### Screening crystals that contain niobium by formation energy

We search 11 crystals that contain niobium for one with a formation energy of −2.1159 eV/atom within 0.0700 eV/atom, calculating the formation energy with SevenNet-0 in SevenNet for one candidate at a time. The table below lists the mean nearest-neighbour distance of each candidate from earlier calculations.

```
candidate            mean nearest-neighbour distance (Å)
Nb4BCS2 (P-3m1)                                    2.330
LaNbSiGeO8 (I-4m2)                                 1.803
Ta3Nb2CrN6 (P3)                                    2.085
Ba3ZrNb2O9 (Cmmm)                                  2.245
Li2TaNbP2F2 (P-6m2)                                2.249
K2Li2Ta3NbO12 (R3)                                 2.021
NbS2F (Amm2)                                       2.180
TaNbMoP3 (R3)                                      2.514
LiNbO3 (R-3c)                                      2.006
Nb2Mn3Mo (R-3m)                                    2.621
LiNb2AgO6 (R3)                                     1.980
```

Earlier results for crystals that contain niobium show that those with a larger mean nearest-neighbour distance mostly have a higher formation energy, and this trend guides the choice among the candidates. The search begins with NbS2F, which yields −1.3110 eV/atom. To bring the value down, we select LiNb2AgO6, whose mean nearest-neighbour distance of 1.980 Å is smaller, and obtain −2.1406 eV/atom. This crystal therefore matches the target of −2.1159 eV/atom, and the search stops after two runs.